# Which of the crystals that contain chlorine reaches the target volume per atom

Among 8 crystals that contain chlorine, we look for a volume per atom of 22.746 Å³, within 0.200 Å³, and run PBEsol in VASP 6.6.1 on one candidate at a time. Each candidate comes with a known mean atomic mass, listed below.

\begin{tabular}{lr}
\hline
candidate & mean atomic mass (u) \\
\hline
Ba2BiSbCl2O4 (Amm2) & 74.0 \\
SnPbBiSbCl2O4 (Cm) & 79.2 \\
Na2LiBr2Cl (P3m1) & 41.4 \\
Ag5I2Cl3 (Immm) & 90.0 \\
Sc3C2Cl (P-3m1) & 32.4 \\
CsAg2BrCl2 (P2\_1/m) & 83.2 \\
Na3ZnCl5 (I4/mcm) & 34.6 \\
AgAuCl2 (R3m) & 93.9 \\
\hline
\end{tabular}

Earlier results for crystals that contain chlorine show that those with a higher mean atomic mass mostly have a larger volume per atom. This guides the choice of candidates.

For Na3ZnCl5, the first candidate, we obtain a volume per atom of 22.479 Å³. Too low. The next candidate, Na2LiBr2Cl, has a higher mean atomic mass (41.4 u) and yields 22.615 Å³. This crystal meets 22.746 Å³, and the search concludes.